Which biaxial strain in the (001) plane gives W4Si7Ge (Pm) an in-plane stress of 7.74 GPa, within 0.90 GPa? Calculations with MACE-MPA-0 in MACE will tell us. Here the choice is fixed in advance: a run is possible at -1.6, -0.8, +0.8 and +1.6 % and at no other setting.

Starting with −0.8 %, the result is −5.23 GPa.

With the value too low, and given that more stretching needs more tensile stress, the next setting to try is +0.8 %. It gives 4.88 GPa.

If the change were linear, the target would be at about +1.25 %. Nearest to that is +1.6 %, and the run there gives 9.36 GPa.

So the search ends without a hit. +0.8 % and +1.6 % are neighbours, and 7.74 GPa falls between their results, but neither is within the tolerance. The closer one is +1.6 %, at 9.36 GPa. A straight line between the two reaches 7.74 GPa at about +1.31 %.

Now lining up the runs in the order they were made gives the following table.

| strain (%) | in-plane stress (GPa) |
|---|---|
| −0.8 | −5.23 |
| 0.8 | 4.88 |
| 1.6 | 9.36 |